Tuning the maximum zone-centre phonon frequency without LO shift of ZrMo2 (cubic Laves) by biaxial strain in the (001) plane

The aim is to find the biaxial strain in the (001) plane at which ZrMo2 (cubic Laves) has a maximum zone-centre phonon frequency without LO shift of 334.4 cm⁻¹, within 0.7 cm⁻¹. Method: PBEsol in the unnamed plane-wave code. Runs are possible only at the following settings: -0.8, 0, +0.8 and +1.6 %.

The search starts at +1.6 %, with a result of 324.9 cm⁻¹. Starting at the extreme setting left a value that is too low. Every remaining setting lies on one side. The next run uses +0.8 % and gives 329.6 cm⁻¹. A straight line through the two latest runs points to about -0.02 %. The run at 0 %, closest to it, gives 334.2 cm⁻¹. This meets the target of 334.4 cm⁻¹ within the tolerance, and the search ends after three runs.